For BaSnO3 (cubic perovskite), the biaxial strain in the (001) plane giving a maximum zone-centre phonon frequency without LO shift of 766 cm⁻¹ within 5 cm⁻¹ is sought through rigid-ion Morse calculations in LAMMPS 22 Jul 2025. Within this study, simulations are restricted to -3, -2, -1 and 0 %.

At 0 %, the initial calculation yields 666 cm⁻¹. An initial calculation at the limit of the range gave a value below the target. Only settings in one direction are therefore left, and -2 % follows with 730 cm⁻¹. The linear estimate from the last two runs is about -3.1 %. At -3 %, nearest to it, the result is 767 cm⁻¹. This value is within the tolerance, and the search stops here after three runs.

The table below collects every run reported here, ordered as carried out.

```
strain (%)  max. phonon at Γ, no LO shift (cm⁻¹)
0                                            666
-2                                           730
-3                                           767
```